### Matching a desired formation energy within a set of crystals that contain iridium

Here we search 11 crystals that contain iridium for one with a formation energy of -1.84 eV/atom, accepting a deviation of 0.07 eV/atom. The calculations, made one candidate at a time, use PBEsol in CP2K. For every candidate the mean atomic mass is already known, as listed in the following table.

```
candidate            mean atomic mass (u)
Sr3ZrIrO7 (I4mm)                       55
PtIrGe2 (Pmn2_1)                      133
Ir2P (antifluorite)                   138
Ti2PdIrSi4 (Pm)                        63
CoNi2Ir3Si3 (I-4m2)                    93
Ni2IrMoSi4 (Pm)                        65
TiNbIr6 (P-6m2)                       162
PdPt2IrSi4 (Pm)                       100
LaMn2Ir2As12 (C2/m)                    90
PtIr3Sn4 (R3)                         156
IrPb (CsCl type)                      200
```

Among crystals that contain iridium, a higher mean atomic mass has mostly gone together with a higher formation energy in earlier results. This helps us decide which candidate to try next.

We begin with Sr3ZrIrO7. Its formation energy comes out as -2.56 eV/atom. Because this is too low, the next run is for CoNi2Ir3Si3, a crystal with a higher mean atomic mass (93 u). It yields 0.03 eV/atom. The last two results define a straight line, which reaches the target at a mean atomic mass of approximately 66 u. The remaining candidate nearest to this is Ni2IrMoSi4, with 65 u, and it gives -0.45 eV/atom. This is too high, so we next choose a crystal with a lower mean atomic mass: Ti2PdIrSi4, whose mean atomic mass is 63 u. It gives -0.54 eV/atom. After four runs, the search can be brought to a close. The results so far, read together with the guiding rule, place the mean atomic mass of the wanted crystal between 55 u and 63 u. None of the candidates not yet tried lies in this interval. The nearest value obtained was that of Sr3ZrIrO7, at -2.56 eV/atom.